Search over biaxial strain in the (0001) plane for a target volume per atom of Hf2NbO6 (P-3m1)

For Hf2NbO6 (P-3m1), the biaxial strain in the (0001) plane is varied until the volume per atom is within 0.020 Å³ of 10.629 Å³. All runs use r2SCAN in VASP. No runs are provided outside the set -3, -1.5, 0, +1.5 and +3 %.

The first run, at 0 %, gives 10.520 Å³. +1.5 % is chosen next. The value so far is too low, and stretching a crystal usually gives it more volume. The run with +1.5 % gives 10.630 Å³. The result matches 10.629 Å³ within the tolerance. The search ends after two runs. Interpolating between the calculated points gives about +1.49 % for exactly 10.629 Å³.